## Screening crystals of space group Pnma that contain silicon by maximum zone-centre phonon frequency without LO shift

Goal: a maximum zone-centre phonon frequency without LO shift of 453.37 cm⁻¹, to within 9.00 cm⁻¹. The candidates are 11 crystals of space group Pnma that contain silicon. PBEsol calculations in VASP are run for one at a time.

Earlier calculations give the mean nearest-neighbour distance of each candidate. The table lists them.

| candidate | mean nearest-neighbour distance (Å) |
|---|---|
| Ba2Si | 3.2890 |
| TiPtSi | 2.4630 |
| TiCoSi | 2.3693 |
| Mg2SiO4 | 1.7627 |
| PdSi | 2.4299 |
| Ca2Si | 3.0001 |
| LuPtSi | 2.6093 |
| TiPdSi | 2.4711 |
| Sr2Si | 3.1669 |
| LaSi | 2.8003 |
| PtSi | 2.4224 |

Among crystals of space group Pnma that contain silicon, a larger mean nearest-neighbour distance mostly goes with a lower maximum zone-centre phonon frequency without LO shift. Earlier results show this. We use it to pick the next candidate. First up: Mg2SiO4, with a maximum zone-centre phonon frequency without LO shift of 964.75 cm⁻¹. Above target, so the search turns to a larger mean nearest-neighbour distance. Ca2Si has 3.0001 Å and gives 263.57 cm⁻¹. A straight line through the last two results puts the target at a mean nearest-neighbour distance of about 2.6652 Å. Of those left, LuPtSi comes nearest, at 2.6093 Å. It gives 355.22 cm⁻¹. By a straight line through the last two points, the target needs a mean nearest-neighbour distance near 2.1908 Å. TiCoSi is closest, at 2.3693 Å, and gives 453.06 cm⁻¹. This is within the tolerance. It is the crystal we were looking for.